### Finding the biaxial strain in the (0001) plane at which Co3Ni2Pd2 (R3m) reaches the wanted volume per atom

At what biaxial strain in the (0001) plane does the volume per atom of Co3Ni2Pd2 (R3m) come to 12.04 Å³, within 0.03 Å³? The runs below, done with PET-OMat-S in UPET, answer this. Keep in mind that we can run it at -1.6, -0.8, 0, +0.8 and +1.6 %, and at no other setting.

I started at +0.8 %, which gave 12.43 Å³. Up to now the value is too high. It is known that stretching a crystal usually gives it more volume. Following that, the search moves on to −0.8 %, where the result is 12.17 Å³. The linear estimate from the two latest runs is about −1.60 %. At −1.6 %, the nearest setting available, the result was 12.03 Å³. This result is close enough to 12.04 Å³, so no further runs are needed. The search took three runs in total.

I have collected all of these runs in the table below, kept in the order in which they were made.

```
strain (%)  volume per atom (Å³)
0.8                        12.43
−0.8                       12.17
−1.6                       12.03
```